### Finding a target elastic constant C11 within crystals of four elements

Which of 14 crystals of four elements has an elastic constant C11 of 94.8 GPa, within 10.0 GPa? The elastic constant C11 is calculated for one candidate at a time with PBEsol in VASP.

Values of the formation energy are already available for all candidates from earlier calculations and are summarized in the following table.

| candidate | structure | formation energy (eV/atom) |
|---|---|---|
| YTi2S4I | P4/mmm | -1.3743 |
| GaHgSbTe | R3m | -0.1279 |
| ScV2BrN2 | P-6m2 | -1.0890 |
| BaSrNF | R3m | -1.8499 |
| Sc3Al3InN7 | I4mm | -1.3471 |
| K2TaVO6 | Fm-3m | -2.4791 |
| BeAg2SnS4 | I-42m | -0.4234 |
| YGaIn2O6 | P-6m2 | -2.1148 |
| BaSrHgAs2 | P3m1 | -0.7970 |
| ZnCd2HgTe4 | P-4m2 | -0.3102 |
| Li2CdSiS4 | I-42m | -0.9856 |
| Al4SbAs2P | I-42m | -0.3687 |
| Zn2AlAgS4 | I-42m | -0.7795 |
| TiTaWC3 | I4mm | -0.5447 |

In crystals of four elements, as earlier results show, those with a higher formation energy mostly have a lower elastic constant C11. The search is directed accordingly.

For Sc3Al3InN7, the first candidate, the elastic constant C11 comes out as 429.8 GPa. With the result above the target, we continue with ZnCd2HgTe4, whose formation energy is higher at -0.3102 eV/atom. It gives 69.2 GPa. A straight line through the last two results puts the target at a formation energy of about -0.3838 eV/atom. Of the crystals left, Al4SbAs2P comes nearest, with -0.3687 eV/atom, and gives 104.5 GPa. This value agrees with the target of 94.8 GPa within the tolerance, so this crystal is the one looked for.